The question is which of 12 crystals that contain tellurium has an elastic constant C11 of 114.0 GPa, within 3.0 GPa. The elastic constant C11 is calculated for one candidate at a time with PBEsol in SIESTA.

The volume per atom values below come from earlier calculations, one for each candidate.

| candidate | structure | volume per atom (Å³) |
|---|---|---|
| CuTe | zinc blende | 25.1 |
| Mg2TeSe | P-6m2 | 23.5 |
| CdTe | P6_422 | 30.9 |
| Mg2TeS | P4/mmm | 22.3 |
| LiInTe2 | I-42d | 32.9 |
| Li3TlTe3 | Pm-3m | 30.3 |
| BiTe | rock salt | 33.2 |
| Zn4TeSe3 | P-43m | 24.3 |
| NbCu3Te3Se | R3m | 25.0 |
| K2Te | antifluorite | 43.3 |
| MgCdTe2 | P3m1 | 34.2 |
| Cd2TeS | P3m1 | 29.4 |

Earlier results show that, for crystals that contain tellurium, those with a larger volume per atom mostly have a lower elastic constant C11. The choice of candidates follows this.

1. First up is Zn4TeSe3, and its elastic constant C11 is 76.0 GPa.
2. That falls short, so the next candidate is Mg2TeS, with a smaller volume per atom of 22.3 Å³. Its result is 115.0 GPa.

That is within tolerance, so this crystal is the answer to the search.